# A search of crystals that contain calcium for a prescribed band gap

This section searches 11 crystals that contain calcium for a band gap of 2.20 eV within 0.20 eV, calculating one candidate at a time with SCAN in VASP 6.6.1. The formation energy of each candidate is known from earlier calculations and is listed in the following table.

```
candidate,formation energy (eV/atom)
Sr2CaTe3 (P-3m1),-1.9167
BaCaZr2O6 (P4/mmm),-3.5924
CaHCl (P6_3/mmc),-1.6815
SrCa3 (Cu3Au type),0.0148
Sr2CaSe3 (P-3m1),-2.3131
Ca2SnPBr3 (P4/mmm),-1.5358
CaPd (CsCl type),-0.6891
BaCaZr2O6 (Amm2),-3.6101
Ca2MgAsN (P4/mmm),-1.1497
CaZrAl2O6 (P4/mmm),-3.3258
Ca3ZnO (Pm-3m),-1.3626
```

The selection relies on a trend found earlier for crystals that contain calcium: a higher formation energy mostly accompanies a smaller band gap.

For SrCa3, the first candidate, the calculation gives 0.00 eV.

Too low a result calls for a lower formation energy. The candidate Ca2SnPBr3, at −1.5358 eV/atom, gives 0.00 eV.

The value lies below the target. Choosing a lower formation energy, the next candidate is CaZrAl2O6 at −3.3258 eV/atom, giving 2.16 eV.

This is the crystal that was looked for, and the search stops here.